Here we have 12 films that contain phosphorus, and we want the one whose maximum atomic spin moment is 2.236 μB, within 0.050 μB. We'll compute maximum atomic spin moment candidate by candidate with PBE in Quantum ESPRESSO. Earlier calculations give us the mean nearest-neighbour distance for each candidate, listed here:

| candidate | crystal structure | film | mean nearest-neighbour distance (Å) |
|---|---|---|---|
| Nb3Mn3As4P2(10-10) | – | 9 Å, P at the surface | 2.482 |
| VPO4(100) | I-4 | 5.2 Å | 1.612 |
| CsFeMoP2(100) | I-4m2 | 7.9 Å | 2.573 |
| Fe2CuAuP2(001) | – | 8 Å, P at the surface | 2.696 |
| VMnP(100) | P4/nmm | 3.5 Å | 2.386 |
| Mn3SbP2(001) | – | 9 Å, Sb at the surface | 2.348 |
| Mn3AsP2(001) | – | 9 Å, As at the surface | 2.299 |
| NbMnP2(10-10) | P-3m1 | 8.6 Å | 2.387 |
| MnPBr(100) | Pca2_1 | 11.7 Å | 2.306 |
| Mn3BP2(001) | – | 9 Å, B at the surface | 2.163 |
| MnP(001) | Pnma | 8.8 Å | 2.274 |
| Cr2AsP(010) | – | 7 Å, P at the surface | 2.384 |

Looking at earlier results for films that contain phosphorus, we see that a larger mean nearest-neighbour distance usually comes with a larger maximum atomic spin moment. That tells us where to look. We start with Mn3AsP2(001), and its maximum atomic spin moment comes out at 2.396 μB. Since the result is above the target, we pick MnP(001) with its smaller mean nearest-neighbour distance of 2.274 Å. That gives 2.256 μB. This one meets the target of 2.236 μB within the tolerance, which makes it the crystal we were after.